At what biaxial strain in the (001) plane does the net spin moment per atom of Mn3Al (I4/mmm) come to 0.282 μB, give or take 0.005 μB? This search answers the question with PBE calculations run in FLEUR. The atomic positions and cell shapes had already been relaxed with PBEsol, not with the method used for these calculations. Runs are available at -2, -1, 0, +1 and +2 % and at no other settings.

The first run, at 0 %, gives 0.357 μB. Since the result is above the target and one run gives no direction, we add a run at +2 %, which yields 0.282 μB. The result is close enough to the target of 0.282 μB, and no further runs are needed.